The aim is to find, among 10 crystals that contain scandium, one with an effective electron mass of 0.206 mₑ to within 0.030 mₑ. Candidates are calculated one after another using PBEsol in the unnamed plane-wave code. Each candidate's band gap, from earlier calculations, appears in the table below.

| candidate | structure | band gap (eV) |
|---|---|---|
| ScInW2O8 | P-3m1 | 3.23 |
| ScAl2InO6 | R3 | 3.47 |
| Sc3GaInN5 | R3m | 1.06 |
| Sc2AlGa2N5 | I-4m2 | 2.19 |
| SrSc2SnO6 | R32 | 1.41 |
| La5ScO9 | Cm | 3.71 |
| ScAl2SbO6 | R3 | 2.67 |
| Sc4AlInN6 | C2/m | 0.89 |
| Sc3Al3GaIn4BN12 | P3 | 1.31 |
| LaSc2BiO6 | R32 | 1.86 |

Earlier results for crystals that contain scandium show that those with a larger band gap mostly have a larger effective electron mass, and this guides the choice. The first candidate is ScInW2O8, with a calculated effective electron mass of 1.177 mₑ. Because the last result is too high, Sc3Al3GaIn4BN12 is chosen next for its smaller band gap, 1.31 eV. It yields 0.199 mₑ. This crystal is therefore the one sought, and the search ends.